NaYAsBr (R3m): the biaxial strain in the (0001) plane that gives a wanted minimum direct gap

Question: which biaxial strain in the (0001) plane gives NaYAsBr (R3m) a minimum direct gap of 2.089 eV, to within 0.008 eV? Runs with the unnamed plane-wave code at the LDA level settle it. Runs are available only at -2, -1, 0, +1 and +2 %.

The run at -2 % comes first and gives 1.865 eV. Since the first run was already at an end of the range and came out too low, all remaining settings lie on one side. -1 % is next and gives 1.952 eV. A linear estimate from the last two runs puts the target at about +0.6 %, so we run the closest setting, +1 %, and get 2.088 eV. That matches 2.089 eV within tolerance, so the search stops here, after three runs.